Calculations with PBE in VASP are used to find at which biaxial strain in the (111) plane the density of BaTiO3 (cubic perovskite) comes to 6.00 g/cm³, within 0.01 g/cm³. Calculations can be done at -3, -2, -1 and 0 % only.

A first calculation at 0 % yields 5.90 g/cm³.
The value so far is too low. Since stretching a crystal usually lowers its density, the next setting is -1 %. It gives 5.99 g/cm³.
The result meets the target of 6.00 g/cm³ within the tolerance. The search ends after two runs.